**Search over the share of Ti replaced by Sn for a target lattice parameter a of TiO2 (P6_222)**

Calculations with PBEsol in VASP 6.6.1 were used to establish the share of Ti replaced by Sn at which TiO2 (P6_222) attained a lattice parameter a of 5.7162 Å, with a tolerance of 0.0100 Å. The grid of settings comprised 0, 33.3, 66.7 and 100 % only.

At 33.3 %, the initial calculation yielded 5.8070 Å. As the first result lay above the target and its dependence on the setting was not yet known, the next run was made at 66.7 %. This gave 5.9318 Å. The straight line through the previous two runs crossed the target at about 9 %. At 0 %, the setting nearest to this, the value was 5.7129 Å. This lay close enough to the target of 5.7162 Å, and the search stopped after three runs.